# Finding the biaxial strain in the (001) plane that gives Zn3Te2S (C222) the wanted density

At which biaxial strain in the (001) plane does the density of Zn3Te2S (C222) reach 5.342 g/cm³, within 0.010 g/cm³? I ran PBEsol calculations in VASP to find out. For this check, the available settings are -2.4, -1.2, 0, +1.2 and +2.4 %, so the answer has to come from one of those.

The first calculation, at -2.4 %, gives 5.514 g/cm³.

Stretching a crystal usually lowers its density. Given that the value is too high, -1.2 % is the sensible next setting, and it gives 5.452 g/cm³.

A linear estimate gives about +0.9 %. The closest available setting is +1.2 %, with 5.341 g/cm³.

Good enough. The search ends here, after three runs in total.